Finding the biaxial strain in its plane that gives WMo3Se7S (single layer) a wanted band gap

Question: what biaxial strain in its plane gives WMo3Se7S (single layer) a band gap of 1.599 eV, within 0.030 eV? Runs at several settings with GFN1-xTB in tblite 0.8.0 answer it. Only the following settings can be run: -2, -1, 0, +1 and +2 %.

We start at 0 % and obtain 1.476 eV.

That is lower than wanted, but from one run the direction is unclear. A run at +1 % gives 1.329 eV.

A linear estimate through the two latest runs points to about -0.8 %. Taking the nearest setting, -1 %, we obtain 1.595 eV.

With this, the target 1.599 eV is met within the tolerance. The search is complete.

For reference, here are the runs described above, listed in the order they were done.

| strain (%) | band gap (eV) |
|---|---|
| 0 | 1.476 |
| 1 | 1.329 |
| -1 | 1.595 |